The question considered here is the biaxial strain in the (001) plane at which HfTiSi2 (Pmn2_1) attains a density of 7.59 g/cm³, with a tolerance of 0.01 g/cm³. Calculations with PET-OMAD-S, carried out in UPET 0.3.1, are used to answer it. Calculations are available only at -2.25, -1.5, -0.75 and 0 %.

Initially, a run is made at −2.25 %. It returns 7.76 g/cm³. Because stretching a crystal usually lowers its density, a value that is too high points to −1.5 % as the next setting. This run gives 7.68 g/cm³. A straight line through the last two runs reaches the target at about −0.66 %. The nearest available setting lies at −0.75 %, where the result is 7.59 g/cm³. This satisfies the tolerance. The search therefore ends, having required three runs in total.